### Search over biaxial strain in the (111) plane for a set mean nearest-neighbour distance in SiSn (zinc blende)

Aim: find the biaxial strain in the (111) plane at which SiSn (zinc blende) has a mean nearest-neighbour distance of 2.5560 Å, within 0.0040 Å. The runs use PBE+D3 in CP2K 2026.2. For reference, the available settings are -4.5, -3, -1.5 and 0 %, and no others.

The first run, at 0 %, gives 2.6290 Å.
-3 % was chosen next because stretching a crystal usually moves its atoms apart and the last value was too high. It comes out at 2.5774 Å.
On a straight line through the last two results, the target would lie at about -4.2 %. The nearest setting to hand is -4.5 %. It gives 2.5537 Å.
That is within the tolerance of the target, so the search stops here after three runs.